This experiment determines, with r2SCAN in GPAW 26.7.0, the pressure at which NaN3 (R-3m) has a band gap within 0.02 eV of 4.42 eV. The protocol allows calculations at 0, 1.5, 3 and 6 GPa and at no intermediate or further settings.

The first run is made at 3 GPa and gives 4.34 eV. With the result below the target and only one point available, a probe at 6 GPa follows and yields 4.19 eV. A straight line through the last two runs reaches the target at about 1.4 GPa. The nearest available setting is 1.5 GPa, which gives 4.42 eV. With this result inside the tolerance, the search is concluded.

For reference, the complete set of runs is given below in the order of execution.

```
pressure (GPa)  band gap (eV)
3                        4.34
6                        4.19
1.5                      4.42
```